Screening crystals that contain silicon for a chosen value of the minimum direct gap

Calculations with rVV10 in Quantum ESPRESSO 7.5 are used, one candidate at a time, to find which of 10 crystals that contain silicon has a minimum direct gap of 1.6 eV to within 0.1 eV.

Earlier calculations give the volume per atom of each candidate, as listed below.

```
candidate     structure  volume per atom (Å³)
BaAlSiH            P3m1                 21.50
SiO2             rutile                  8.15
HfPtSi     half-Heusler                 19.40
SiSe2         CdI2 type                 22.30
TiSi2O6            C222                 15.99
ZrPtSi     half-Heusler                 19.58
LiInSi     half-Heusler                 20.92
TiPtSi     half-Heusler                 17.41
MgSiAs2           I-42d                 24.44
YSiTe3            P-31m                 33.63
```

The choice of the next candidate draws on earlier results for crystals that contain silicon: there, a larger volume per atom mostly accompanies a smaller minimum direct gap.

With LiInSi as the first candidate, the result is 0.3 eV.

Since the value is too low, a crystal with a smaller volume per atom is chosen next. This is TiPtSi, with 17.41 Å³, and it gives 1.7 eV.

Here the tolerance is met, and this crystal is the one that was looked for.